Among 10 crystals of three elements, we search for one with an effective electron mass of 0.29 mₑ within 0.03 mₑ. Candidates are computed one by one using r2SCAN in VASP.

Previously calculated values of the band gap for all candidates are collected in the table that follows.

```
candidate         band gap (eV)
HfSn2N4 (P2_1/m)            1.3
MgPbSe2 (P6_3mc)            1.5
YGaO3 (P6_3/mmc)            3.2
AlIn7N8 (Pm)                0.4
VPO5 (C2/c)                 1.5
Al5BN6 (P3m1)               4.7
K6ZnS4 (P6_3mc)             2.4
HgPb5S6 (P-6m2)             0.4
Cd3Te2S (Cm)                0.7
MgZn3O4 (Pmc2_1)            1.8
```

Guided by earlier results for crystals of three elements, in which a larger band gap mostly accompanies a larger effective electron mass, the search picks candidates accordingly.

Starting with MgPbSe2 yields 0.75 mₑ. A smaller band gap is needed, and AlIn7N8 (0.4 eV) is calculated next, returning 0.05 mₑ. From a straight line through the two latest points, the target lies near a band gap of 0.8 eV. We calculate Cd3Te2S, at 0.7 eV, and obtain 0.10 mₑ. Since the value is too low, HfSn2N4 is tried next, having a larger band gap of 1.3 eV. It yields 0.31 mₑ. This identifies the crystal sought, which concludes the search.